Search over biaxial strain in the (0001) plane for MoSiC2 (P6_3mc). Goal: strain normal to the plane = −1.057 % within 0.100 %. Runs: PBE, the unnamed code. Runs are available only at -2, -1, +1 and +2 %.

At −2 %: 1.081 %. +1 % was chosen next because a crystal that is stretched in a plane usually gets thinner across it and the value so far is too high. It gives −0.539 %.

Estimate by straight line: +2.0 %. Next run at +2 %: −1.057 %. The result is close enough to −1.057 %. Search ends.

Table of runs, in the sequence in which they were carried out:

| strain (%) | normal strain (%) |
|---|---|
| −2 | 1.081 |
| 1 | −0.539 |
| 2 | −1.057 |